At which share of P replaced by Sb does the mean nearest-neighbour distance of GaP (wurtzite) reach 2.6491 Å, within 0.0100 Å? We answer this with PBEsol calculations in VASP. The available runs cover 0, 25, 50, 87.5 and 100 % and no other settings.

A first run at 50 % yields 2.4306 Å.

This is too low, and one run does not show which way to go. A second run at 25 % gives 2.3937 Å.

The last step went the wrong way, so the next run is at 87.5 %, on the other side. It gives 2.5514 Å.

Right direction, not far enough: we move on to 100 % and obtain 2.6426 Å.

This is within the tolerance, so the search stops here.